### The Fermi velocity of TiCo3 (Cu3Au type) as we varied the strain along [111] under uniaxial stress

The question was at which strain along [111] under uniaxial stress the Fermi velocity of TiCo3 (Cu3Au type) would reach 2.258 ×10⁵ m/s, within 0.005 ×10⁵ m/s, and we answered it with LDA calculations in GPAW. The structures we used had already been relaxed with PBEsol, a different method from the one used here. Only the settings -1.5, -0.75, 0, +0.75 and +1.5 % are admissible for the calculations.

Our first try was at +1.5 %, which came out at 2.243 ×10⁵ m/s.

That first run, at the outermost setting, gave a value that was too low. Nothing lay past it, so we went the other way to +0.75 %, and the result was 2.259 ×10⁵ m/s.

That fell inside the tolerance, and we were done after two runs.

For exactly 2.258 ×10⁵ m/s, interpolating between the runs gave a setting of about +0.797 %.